### A target band gap among crystals of three elements

We have 10 crystals of three elements. We want one with a band gap of 0.649 eV, give or take 0.090 eV. Each candidate is calculated in turn with PBEsol0 in VASP. The crystal structures were relaxed beforehand with r2SCAN. We already know the mean atomic mass of every candidate. It is listed below:

```
candidate,structure,mean atomic mass (u)
LiInTe2,I-42d,94
AlIn3N4,P-43m,53
Zn5TeSe4,I-4m2,77
GaInSb2,P3m1,107
Sc3GaO6,R3,30
TaFeSb,half-Heusler,120
SiPbO4,I4_1md,50
ScTlSe2,R-3m,102
CuBiF4,R-3m,58
CdSnP2,P-4m2,73
```

Among crystals of three elements, a higher mean atomic mass mostly goes with a smaller band gap. Earlier results show this. It guides which candidate to try next.

1. We calculate Zn5TeSe4 first. Its band gap is 2.563 eV.
2. We are above the target. We pick a crystal with a higher mean atomic mass. That is GaInSb2, with 107 u, and it gives 0.671 eV.

This is the crystal we were looking for. Its result matches the target, 0.649 eV.